Which of 9 crystals that contain sulfur has a minimum direct gap of 2.470 eV within 0.080 eV? Candidates are calculated one after the other with LAK in VASP. The calculations were performed on structures previously relaxed with LDA. The table below gives the mean atomic mass for each candidate.

```
candidate          mean atomic mass (u)
Pb4Te2SeS (C2/m)                  149.4
Zn3Cd2Se2S3 (R3m)                  67.5
CsNa5S6 (Amm2)                     36.7
Sn4SeS7 (R3m)                      64.9
KNa5S6 (Amm2)                      28.9
Zn5CdTe3S3 (P3m1)                  76.5
Lu2CdS4 (spinel)                   84.4
Ag2Bi2Se3S (Imm2)                 112.8
RbNa5S6 (Amm2)                     32.7
```

For crystals that contain sulfur, earlier results indicate that a higher mean atomic mass mostly goes with a smaller minimum direct gap. The next candidate is chosen on this basis. First run: CsNa5S6, with a minimum direct gap of 2.216 eV. Too low. Moving to a lower mean atomic mass, the next run is KNa5S6 (mean atomic mass 28.9 u), with a result of 2.424 eV. The crystal therefore matches the target, and no further candidates are needed.